Finding a crystal with a given density of states near the Fermi level among films that contain cobalt

The task was to identify, among 14 films that contain cobalt, a crystal with a density of states near the Fermi level of 0.64 states/eV per atom ± 0.03 states/eV per atom. I calculated candidates one by one using r2SCAN in the unnamed code. The table below gives the mean nearest-neighbour distance of each candidate, taken from earlier calculations.

| candidate | crystal structure | film | mean nearest-neighbour distance (Å) |
|---|---|---|---|
| LaCo2Ge(11-20) | R-3m | 6.1 Å | 2.3908 |
| FeCo8Ni3(10-10) | P-31m | 7.4 Å | 2.3739 |
| CoNiAs2(11-20) | P-3m1 | 7.2 Å | 2.2981 |
| HfCo4Ge6(001) | I-42m | 4.3 Å | 2.3848 |
| AlCo(001) | P2_13 | 9.2 Å | 2.3630 |
| ThCoSi3(100) | I4mm | 10.3 Å | 2.4018 |
| CoPt3(111) | – | 11 Å, Co at the surface | 2.6862 |
| Co2MoB4(001) | Immm | 12.3 Å | 1.9238 |
| CoNiGe2(010) | Pmn2_1 | 21.3 Å | 2.3237 |
| Co2NiPtSi4(010) | – | 12 Å, Ni at the surface | 2.2638 |
| TiCoMo(010) | Ima2 | 5.8 Å | 2.4103 |
| Ti2CoNi2Si4(11-20) | P3m1 | 3.8 Å | 2.2621 |
| CoSn2(101) | I4/mcm | 6.1 Å | 2.5819 |
| CoNiSiGe(010) | Pmc2_1 | 5.8 Å | 2.2286 |

I guide the choice by a trend seen in earlier results for films that contain cobalt: those with a larger mean nearest-neighbour distance mostly have a higher density of states near the Fermi level.

I started with ThCoSi3(100) and obtained 0.38 states/eV per atom. To bring the value up, I picked CoSn2(101), with a larger mean nearest-neighbour distance (2.5819 Å), and got 0.63 states/eV per atom. That matches the target of 0.64 states/eV per atom within the tolerance, so this is the crystal I was after.